Which biaxial strain in the (110) plane gives KCl (rock salt) the required minimum direct gap

The task is to find the biaxial strain in the (110) plane at which the minimum direct gap of KCl (rock salt) reaches 5.70 eV, within 0.01 eV. r2SCAN calculations in the unnamed code provide the answer. The setup permits calculations at -2, -1, 0, +1 and +2 % and at no other settings.

A first calculation at +1 % returns 5.76 eV.
That lies above the target. One run cannot show which way to move, so the next run goes to -1 % and gives 5.85 eV.
A straight line through the last two runs reaches the target at about +2.3 %. The nearest available setting is +2 %, which gives 5.70 eV.
That result meets the tolerance, and the search ends after three runs.